# Finding the biaxial strain in the (100) plane that gives TiTa4WC6 (C2/m) a chosen density

For TiTa4WC6 (C2/m), a density of 13.630 g/cm³ is targeted, with a tolerance of 0.040 g/cm³. The biaxial strain in the (100) plane is varied, and each setting is calculated with vdW-DF-cx in SIESTA. The search is restricted to -2.4, -1.2, 0, +1.2 and +2.4 %, since runs are possible at these settings alone.

At +1.2 %, the result is 13.003 g/cm³. The last result was too low. The correction follows from the fact that stretching a crystal usually lowers its density. The next run was made at −1.2 %. This gave 13.399 g/cm³. The last two runs suggest, by a linear estimate, a setting of about −2.6 %. The closest available one is −2.4 %. It gives 13.605 g/cm³. With this result, the target of 13.630 g/cm³ is met within the tolerance. The search is complete.